Our aim is a density of 12.60 g/cm³ for Ru (hcp), within 0.01 g/cm³. The setting to vary is the pressure, and each run is an EAM calculation in LAMMPS. Runs can be done at 0, 4, 8 and 16 GPa, but not at any setting in between or beyond.

We start at 8 GPa and get 12.52 g/cm³. So far the value is too low. Since pressure raises the density, the next setting to try is 16 GPa, which gives 12.60 g/cm³. With 12.60 g/cm³ at 16 GPa, the target of 12.60 g/cm³ is met after two runs.